The goal is an effective electron mass of 0.15 mₑ, within 0.03 mₑ. We test 11 crystals of three elements one by one, using PBE in FLEUR.

Earlier calculations provide the following values of band gap.

| candidate | structure | band gap (eV) |
|---|---|---|
| ZrZnO3 | R3c | 3.6 |
| Ga2CdO4 | spinel | 1.6 |
| GdInN2 | R-3m | 0.9 |
| InBN2 | P-4m2 | 0.7 |
| LaIO | P4/nmm | 3.3 |
| YGaN2 | R-3m | 1.6 |
| ZrHfO4 | P2_1/m | 4.3 |
| Sr4Se3S | Pm-3m | 2.3 |
| ZrSn3S8 | R-3m | 0.7 |
| Li8S3O | Pm-3m | 3.0 |
| Zn2SiO4 | I4/mmm | 1.4 |

Among crystals of three elements, those with a larger band gap mostly have a larger effective electron mass, according to earlier results. The search uses this trend.

The first candidate is Zn2SiO4. Its effective electron mass comes out at 0.28 mₑ. This is too high, so a crystal with a smaller band gap is next: GdInN2, with 0.9 eV. It gives 0.12 mₑ. This crystal is the one sought, and the search stops.